**Finding the right strain along [1-100] under uniaxial stress for the mean nearest-neighbour distance of BiSb3Te6 (R3m)**

We looked for the strain along [1-100] under uniaxial stress that brings the mean nearest-neighbour distance of BiSb3Te6 (R3m) to 3.0275 Å, with a tolerance of 0.0010 Å, using PET-OMat-S+D3(BJ) in UPET. The calculations could be done at -3.6, -2.4, -1.2 and 0 % only.

The run at -2.4 % comes out at 3.0326 Å.

So far the value is too high. We know that stretching a crystal usually moves its atoms apart, so the next step was -3.6 %, which gave 3.0272 Å.

We stopped here, since this result is within the tolerance. In total the search took two runs.

An interpolation between the runs puts the exact value of 3.0275 Å at about -3.53 %.